This entry searches 12 sheets that contain tin for one with a minimum direct gap of 2.8 eV, allowing 0.1 eV. I calculate candidates in turn with PBEsol, using Quantum ESPRESSO 7.5.

The following table shows the mean nearest-neighbour distance of the candidates, as obtained in earlier calculations.

<table>
<tr><th>candidate</th><th>mean nearest-neighbour distance (Å)</th></tr>
<tr><td>GeSnBi4S8</td><td>2.720</td></tr>
<tr><td>GeSnBi4Se8</td><td>2.837</td></tr>
<tr><td>MgSnO2</td><td>2.045</td></tr>
<tr><td>SnTe</td><td>2.896</td></tr>
<tr><td>ZnSn3O4</td><td>2.083</td></tr>
<tr><td>MgSnP2S6</td><td>2.184</td></tr>
<tr><td>GeSnBi4Te8</td><td>3.026</td></tr>
<tr><td>HfSn2Se3S3</td><td>2.579</td></tr>
<tr><td>Sn3PbO4</td><td>2.196</td></tr>
<tr><td>ZnSn5O6</td><td>2.118</td></tr>
<tr><td>Sn4Se3S5</td><td>2.601</td></tr>
<tr><td>BaSn3O4</td><td>2.191</td></tr>
</table>

The choice is guided by earlier results for sheets that contain tin. In these, crystals with a larger mean nearest-neighbour distance mostly have a smaller minimum direct gap.

1. Sn4Se3S5 is calculated first and gives 1.0 eV.
2. Below target. The next choice is MgSnO2, with a smaller mean nearest-neighbour distance of 2.045 Å, giving 3.1 eV.
3. A linear estimate from the last two results gives a mean nearest-neighbour distance of about 2.124 Å. The closest remaining candidate is ZnSn5O6 (2.118 Å). Its result is 2.6 eV.
4. A straight line through the last two results puts the target at a mean nearest-neighbour distance of about 2.089 Å. Of those left, ZnSn3O4 comes nearest (2.083 Å). It gives 2.7 eV.

The search is complete after four runs, since this crystal is the one that was looked for.